Crystals of space group I4_1/amd: selection by band gap

Sought: a crystal, out of 10 crystals of space group I4_1/amd, whose band gap is within 0.2 eV of 3.9 eV. Method: HSE06. Program: the unnamed code. One candidate per run. Lattice parameters and atomic positions come from an earlier relaxation with PBE.

Known mean atomic mass of the candidates:

| candidate | mean atomic mass (u) |
|---|---|
| MnCdSe2 | 81 |
| SnO2 | 50 |
| TiO2 | 27 |
| ErVO4 | 47 |
| ZrO2 | 41 |
| CaMnSe2 | 63 |
| GdVO4 | 45 |
| MnPbSe2 | 105 |
| NaNdO2 | 50 |
| CaMnO2 | 32 |

The selection uses a trend seen in earlier results for crystals of space group I4_1/amd: a higher mean atomic mass mostly comes with a smaller band gap. First, CaMnSe2 is calculated, giving 2.6 eV. This is too low, so a crystal with a lower mean atomic mass is next: GdVO4, with a mean atomic mass of 45 u. It gives 4.4 eV. Since the result exceeds the target, the search turns to NaNdO2, whose mean atomic mass is higher, at 50 u. Its result is 3.8 eV. This crystal satisfies the tolerance for the target value 3.9 eV, which ends the search after three runs.